The task is to find, among 9 crystals of space group P2/m that contain germanium, one with a Young's modulus of 87.8 GPa, within 10.0 GPa. Candidates are calculated one after another with SevenNet-l3i5 in SevenNet 0.13.0. From earlier calculations we already know the volume per atom of every candidate, as the following table shows.

| candidate | volume per atom (Å³) |
|---|---|
| Na3Co3GeO8 | 10.51 |
| Zr3GeO8 | 12.43 |
| HfSiGe2O8 | 9.96 |
| HfGeSn2O8 | 11.94 |
| SiGe5 | 23.10 |
| Ge6Se5S | 22.51 |
| Ni2PtSi4Ge | 14.63 |
| Zr2GeSnO8 | 12.28 |
| Si2GeSnO8 | 9.44 |

We can use a trend from earlier results for crystals of space group P2/m that contain germanium: those with a larger volume per atom mostly show a lower Young's modulus. Starting with Ni2PtSi4Ge, we obtain 112.6 GPa. Since the result is above the target, the next candidate should have a larger volume per atom. We choose Ge6Se5S (22.51 Å³), which gives 82.2 GPa. After two runs, Ge6Se5S gives 82.2 GPa, which meets the target of 87.8 GPa.